At which strain along [010] under uniaxial stress does the mean nearest-neighbour distance of B3PN2 (Cm) reach 1.6334 Å, within 0.0006 Å? Calculations with PBEsol in VASP can answer this. Runs were possible at a fixed set of settings only. These were -2.4, -1.2, 0, +1.2 and +2.4 %.

We start at 0 %. The result is 1.6373 Å. The current value is too high. Here the physics helps, since stretching a crystal usually moves its atoms apart. The next setting is therefore -1.2 %. It gives 1.6338 Å. The result at -1.2 %, 1.6338 Å, is within range of 1.6334 Å. So -1.2 % is the answer, after two runs.